## Picking a crystal by change in volume per atom among gallium-doped crystals

Task: among 12 gallium-doped crystals, find one with a change in volume per atom of 1.41 %, within 0.10 %. Each candidate is calculated separately with CHGNet 0.3.0 in the chgnet package.

For each candidate, the distance to the site's neighbours was obtained in earlier calculations. The values are collected here.

| candidate | crystal structure | defect | mean distance to neighbours (Å) |
|---|---|---|---|
| AlIn6As7 | Cm | Ga-doped, cell of 28 atoms | 2.51 |
| In2S3 | R-3c | Ga-doped, cell of 30 atoms | 2.50 |
| ZnN2O6 | Pa-3 | Ga-doped, cell of 36 atoms | 2.01 |
| SiGeSn | P3m1 | Ga-doped, cell of 24 atoms | 2.44 |
| Ag2SO3 | P2_1/c | Ga-doped, cell of 48 atoms | 1.81 |
| LuScSi2O7 | C2 | Ga-doped, cell of 44 atoms | 1.84 |
| NiO | R-3m | Ga-doped, cell of 28 atoms | 2.04 |
| Si5Ge2Sn | R3m | Ga-doped, cell of 32 atoms | 2.43 |
| Cd2SnSe3 | P-3m1 | Ga-doped, cell of 24 atoms | 2.80 |
| Si7Ge3 | R3m | Ga-doped, cell of 30 atoms | 2.50 |
| IrO2 | Pa-3 | Ga-doped, cell of 24 atoms | 2.03 |
| ZnAg2SiTe4 | I-4 | Ga-doped, cell of 40 atoms | 2.66 |

In earlier results for gallium-doped crystals, crystals with a larger distance to the site's neighbours mostly show a smaller change in volume per atom. That is the rule used here to select candidates.

As a first candidate, Ga-doped In2S3 gives -1.81 %. With the value below the target, Ga-doped LuScSi2O7 is chosen for its smaller distance to the site's neighbours of 1.84 Å. It yields 1.35 %. The search among the candidates therefore ends with this crystal, whose result lies within the tolerance.